For TiPt2Se4S2 (single layer), the question is which strain along a shortest lattice vector under uniaxial stress yields a film height of 3.08 Å within 0.01 Å. Calculations with GFN1-xTB, carried out in tblite, provide the answer. It should be kept in mind that the calculations were restricted to -2, -1, 0, +1 and +2 %.

Starting at 0 %, the result is 3.02 Å.

That falls short of the target. To learn which way the value moves, a second run is made at -2 %, yielding 3.08 Å.

The value falls within the tolerance, and the search stops here, having used two runs.